From a set of 12 crystals of three elements, a crystal with a minimum direct gap of 4.2 eV (tolerance 0.1 eV) is sought. The calculations are carried out with r2SCAN in GPAW, for one candidate at a time.

The following table lists the formation energy of the candidates, taken from previous calculations.

| candidate | formation energy (eV/atom) |
|---|---|
| Pb2TeS (P4/mmm) | -0.5046 |
| CsPbBr3 (cubic perovskite) | -1.5960 |
| Cd5Te4Se (I-4) | -0.5980 |
| SrSn6N8 (Imm2) | 0.0599 |
| AlPO4 (P3_121) | -2.7866 |
| SrAl2As2 (P6_3/mmc) | -0.8260 |
| Ba2SO (Pmma) | -2.4148 |
| LiAlSe2 (R3m) | -1.1274 |
| K4ZnBi2 (C222_1) | -0.4909 |
| ZrHfO4 (Cmmm) | -3.7318 |
| HfTi3O8 (C222) | -3.4012 |
| WGeO4 (P2_13) | -1.9046 |

In earlier results for crystals of three elements, those with a higher formation energy have, for the most part, a smaller minimum direct gap. The selection of candidates takes this into account.

The search begins with SrSn6N8, for which the calculated minimum direct gap is 2.1 eV. This lies below the target. With its lower formation energy of -1.5960 eV/atom, CsPbBr3 is calculated next and gives 2.0 eV. With CsPbBr3, the value departs from the target rather than approaching it, so the formation energy cannot be the sole guide. The search is continued. With the value too low, HfTi3O8 is chosen next for its lower formation energy of -3.4012 eV/atom. The calculation returns 2.7 eV. Too low. The search turns to ZrHfO4, whose formation energy of -3.7318 eV/atom is lower, and finds 4.2 eV. With this result inside the tolerance, the crystal sought has been found after four runs.